At which biaxial strain in the (10-10) plane does the volume per atom of Ga7As2P5 (R3m) come to 21.350 Å³, within 0.090 Å³? This question is answered here with PBE calculations in VASP. Only the settings -1.5, 0, +1.5 and +3 % were available for the runs.

The first run, at -1.5 %, gives 21.164 Å³. It is known that stretching a crystal usually gives it more volume. As the current value was too low, this pointed towards 0 %, and that run returned 21.630 Å³. Neither -1.5 % nor 0 % meets the tolerance, although the target of 21.350 Å³ lies between their results and the two settings are neighbours. The closest result is 21.164 Å³, from -1.5 %. Drawing a straight line between both results gives about -0.9 % for the target.